Searching crystals of space group P4/mmm that contain oxygen for a given density

The aim is a crystal with a density of 4.4 g/cm³, within 0.2 g/cm³, chosen from 11 crystals of space group P4/mmm that contain oxygen. Candidates are calculated one by one with PBE in VASP.

For every candidate the mean atomic mass is known in advance, as the following table shows.

| candidate | mean atomic mass (u) |
|---|---|
| HfRuPb2O6 | 79.0 |
| Ca2ZnCdO4 | 40.2 |
| BaSr2Hf4PbO12 | 71.3 |
| LiTi2AlO6 | 22.6 |
| LiYHf2O6 | 54.9 |
| NdTiSO2 | 51.2 |
| La2LuAlO6 | 57.6 |
| Ca2VNiO6 | 28.6 |
| Hf2Ag2O5 | 72.5 |
| AlNiBi2O6 | 60.0 |
| BaHf3O6 | 76.9 |

Earlier results for crystals of space group P4/mmm that contain oxygen show that those with a higher mean atomic mass mostly have a higher density. I use this to guide my choice.

1. I start with BaHf3O6, whose density comes out at 9.1 g/cm³.
2. That is too high, so I turn to a crystal with a lower mean atomic mass: Ca2VNiO6, at 28.6 u. It gives 4.4 g/cm³.

This is close enough to the target of 4.4 g/cm³, so I stop here with this crystal after two runs.